The aim was to find the biaxial strain in the (10-10) plane at which Zr (hcp) attained an in-plane stress of 4.0 GPa within 0.4 GPa. Calculations were performed with PET-OMat-S in UPET. Only the settings -3, -1.5, +1.5 and +3 % were available for the calculations.

The first run, at -3 %, gave -4.0 GPa. The value obtained so far was too low. Since more stretching needs more tensile stress, the search moved to +1.5 %, which gave 1.9 GPa. A linear estimate from the last two runs placed the target near +3.1 %. The run at +3 %, the closest available setting, yielded 4.1 GPa. This value fell within the tolerance, so the search was concluded after three runs.